For Zn2NCl (P3m1), the maximum zone-centre phonon frequency without LO shift should reach 641.51 cm⁻¹, within 0.50 cm⁻¹. The biaxial strain in the (0001) plane needed is found with PET-MAD-S 1.6+D3(BJ) in UPET. Calculations are available only at -1, 0, +1 and +2 %.

The first result, at 0 %, is 638.83 cm⁻¹.

A second run is needed to find the direction, as the value is too low. At +2 % it gives 647.14 cm⁻¹.

A linear estimate from the last two runs puts the target near +0.6 %. The closest available setting is +1 %, which gives 641.27 cm⁻¹.

This is within the tolerance, so the search ends after three runs.